## Se (P3_121): minimum direct gap against biaxial strain in the (0001) plane

This run series determines the biaxial strain in the (0001) plane at which the minimum direct gap of Se (P3_121) reaches 0.368 eV, within 0.010 eV. Each run is an LDA calculation in FLEUR. PBE+D3(BJ) was used for an earlier relaxation of the crystal structures. Calculations are restricted to the settings -2.25, -1.5, -0.75 and 0 %.

A first calculation is made at -1.5 %. It returns 0.270 eV. The value is too low. One run is not enough to know which way to go. A second run at -0.75 % provides this. It gives 0.362 eV. The result is close enough to the target. The search finishes after two runs.